Which strain along [0001] under uniaxial stress sets the volume per atom of Li2TaNbO6 (R3) to a given value

Question: at what strain along [0001] under uniaxial stress does the volume per atom of Li2TaNbO6 (R3) reach 10.839 Å³, within 0.007 Å³? I answered this with PET-OMat-S calculations in UPET. There are no runs outside -3, -2, -1 and 0 %, so intermediate settings cannot be checked.

First run, at 0 %: 10.932 Å³. The last value is too high, and stretching a crystal usually gives it more volume. The next setting is therefore -2 %, with a result of 10.838 Å³. This meets the target within the tolerance. Total: two runs. If exactly 10.839 Å³ is wanted, interpolating the runs gives roughly -1.98 %.